# Searching crystals of space group C2 for a target minimum direct gap

Using LDA in CP2K 2026.2, we calculate the minimum direct gap of 12 crystals of space group C2 one by one until one reaches 3.3 eV, within 0.3 eV.

For each candidate, the mean nearest-neighbour distance is already known from previous calculations:

```
candidate	mean nearest-neighbour distance (Å)
Si2CO6	1.478
SiO2	1.609
Al4N3F3	1.856
Al3Ga2Sb5	2.630
CO2	1.378
SnSiO4	1.681
Al3Ga2P5	2.346
Sc3Ga2InN6	2.152
Al3Ga2As5	2.436
B3SbO6	1.432
Sn2CO6	1.620
Cd2Ge2AsP3	2.377
```

Within crystals of space group C2, the minimum direct gap has mostly been smaller where the mean nearest-neighbour distance is larger, according to earlier results. This rule, limited to crystals of space group C2, steers the choice of candidates.

We begin with Al3Ga2As5. Its minimum direct gap comes out as 1.4 eV. Since the result lies below the target, we turn to a crystal with a smaller mean nearest-neighbour distance. This is Sc3Ga2InN6, at 2.152 Å, and it gives 1.7 eV. The result falls short, and the next choice is SnSiO4, whose mean nearest-neighbour distance of 1.681 Å is smaller. It yields 3.2 eV. This crystal meets the target of 3.3 eV, and the search stops after three runs.